The share of N replaced by C is sought at which the density of states near the Fermi level of ZrHfN2 (P4/mmm) comes to 0.30 states/eV per atom, within 0.01 states/eV per atom. The density of states near the Fermi level is calculated with WC in SIESTA 5.4.2. The geometries used here come from a relaxation with PBEsol. Restriction: the setting is limited to 0, 25, 50, 75 and 100 %.

Run 1 (25 %): 0.27 states/eV per atom. The value is too low. One run does not give the direction, so a second run follows at 0 %: 0.30 states/eV per atom. The target is 0.30 states/eV per atom, and this result is within the tolerance. Total: two runs.